This search looks for the pressure that gives Li2CN2 (I4/mmm) a density of 1.68 g/cm³, with a tolerance of 0.02 g/cm³. All runs use PBEsol in Quantum ESPRESSO. Runs are available only at 0, 3, 6 and 9 GPa.

The search starts at 0 GPa, which gives 1.54 g/cm³. So far the value was too low. The next setting, 3 GPa, lies on the side indicated by the fact that pressure raises the density. Its result was 1.63 g/cm³. A straight line through the last two runs reaches the target at about 4.7 GPa. The nearest available setting, 6 GPa, gives 1.71 g/cm³. Between the adjacent settings 3 GPa and 6 GPa, the result passes the target of 1.68 g/cm³. Both values miss the tolerance. The best available is 6 GPa, giving 1.71 g/cm³. Interpolating linearly, the target would be reached at about 4.9 GPa.